The question is at which pressure the mean nearest-neighbour distance of Ge2SnPb5C4 (P3m1) reaches 2.346 Å, within 0.001 Å. We answer it with LDA calculations in CP2K. The settings we can actually compute are 0, 0.5, 1 and 2 GPa, and no others.

The first calculation is at 0 GPa, and it gives 2.350 Å.

The value so far is too high. Since pressure usually brings the atoms closer together, the next setting to try is 0.5 GPa, and it gives 2.346 Å. This is close enough to 2.346 Å, within the tolerance. The search ends after two runs.